Determination of the share of Nb replaced by Ta at which NbGe2 (P6_222) attains a specified formation energy

The aim is a formation energy of -0.340 eV/atom (tolerance 0.006 eV/atom) for NbGe2 (P6_222), to be reached by adjusting the share of Nb replaced by Ta. All runs are carried out with UPET 0.3.1 at the PET-OMat-S level. No settings other than 0, 33.3, 66.7 and 100 % are available for runs.

The initial run is carried out at 66.7 % and gives -0.269 eV/atom. Too high a value is obtained, and with one run alone the direction cannot be judged. A second run at 0 % gives -0.341 eV/atom. Agreement with the target within the tolerance is reached, and the search is closed, two runs having been made.